# Finding the strain along [001] under uniaxial stress that gives ZrTiSi3Ge (C2) a chosen density

The aim is to find the strain along [001] under uniaxial stress at which the density of ZrTiSi3Ge (C2) reaches 5.243 g/cm³, within 0.007 g/cm³. Calculations with PBEsol in GPAW are used to answer this. The choice is limited to 0, +1.2, +2.4 and +3.6 %, because runs were possible only at these settings.

A first run at 0 % results in 5.295 g/cm³.
Up to this point the value was too high. It is known that stretching a crystal usually lowers its density, so the search moved to +2.4 % and obtained 5.222 g/cm³.
From a straight line through the last two runs, the target should be reached near +1.7 %. The run at +1.2 %, the nearest available setting, gives 5.259 g/cm³.
The search ended without a match. Between the adjacent settings +1.2 % and +2.4 % the result passes 5.243 g/cm³, but neither setting is within the tolerance. The best is +1.2 %, with 5.259 g/cm³, and a straight line between the two points reaches the target at about +1.7 %.

The following table gives every run from this section in the order of calculation.

```
strain (%)	density (g/cm³)
0	5.295
2.4	5.222
1.2	5.259
```